## Looking through crystals that contain palladium for the right shear modulus

Which of these 12 crystals that contain palladium has a shear modulus of 66 GPa, within 2 GPa? I calculated the shear modulus one candidate at a time with SevenNet-l3i5 in SevenNet. The table lists the formation energy of each candidate, known from previous calculations.

| candidate | structure | formation energy (eV/atom) |
|---|---|---|
| AlGaFePd | P4mm | −0.5238 |
| Ti2NiPd3Ge3 | Amm2 | −0.5455 |
| MnCoNi3Pd3 | Pmm2 | −0.0403 |
| V6FePd | Pm-3 | −0.1507 |
| MnFe3CoPd3 | Pmm2 | −0.0563 |
| Pd3Ir | Cu3Au type | 0.1719 |
| Pd3PtGe2Sn2 | Pm | −0.4947 |
| Fe2PdPt5 | Fmmm | −0.1128 |
| CaZrPd2Sn2 | R3m | −0.7684 |
| Ni3Pd3Si2Ge | P-6 | −0.5875 |
| Ag2PdSn | Pm | −0.1977 |
| Ni2PdPtIr4Si8 | Cm | −0.6261 |

The choice leans on earlier results for crystals that contain palladium, where a higher formation energy has mostly meant a higher shear modulus.

1. The first run is for Fe2PdPt5: 43 GPa.
2. That's too low, so next is a crystal with a higher formation energy: Pd3Ir, at 0.1719 eV/atom. It gives 65 GPa.

That is the one. Finished after two runs.